### Biaxial strain in the (0001) plane required for a specified density in MoN (NiAs type)

For MoN (NiAs type), the biaxial strain in the (0001) plane is varied until the density equals 9.07 g/cm³ within 0.01 g/cm³. Each run is an r2SCAN calculation in the unnamed plane-wave code. The set of permitted settings is 0, +0.75, +1.5 and +2.25 %. Runs outside this set are not possible.

The search starts at 0 %, which gives 9.17 g/cm³. The current value is too high. Since stretching a crystal usually lowers its density, the next run uses +1.5 %. It gives 8.98 g/cm³.

A straight line through the last two runs reaches the target at about +0.79 %. The nearest available setting is +0.75 %, which gives 9.07 g/cm³. The target of 9.07 g/cm³ is met within tolerance, and the search stops here.